**Adjusting the strain along [010] under uniaxial stress to give SnSiO4 (P2) a chosen density**

Here I looked for the strain along [010] under uniaxial stress that gives SnSiO4 (P2) a density of 3.951 g/cm³, allowing a deviation of 0.005 g/cm³. All runs used rigid-ion Morse in LAMMPS. One thing to be aware of is that the setting cannot be varied freely. Runs are possible at -2, -1, 0, +1 and +2 % and at no other values.

A first run at +2 % gives 3.903 g/cm³.

The current result is too low, and stretching a crystal usually lowers its density. Putting those two together, the next setting to try was +1 %. It gave 3.927 g/cm³.

A straight line through the last two runs reaches the target at about 0.0 %. The nearest setting available is 0 %, which gives 3.954 g/cm³.

This is close enough to the target of 3.951 g/cm³, and the search ends after three runs.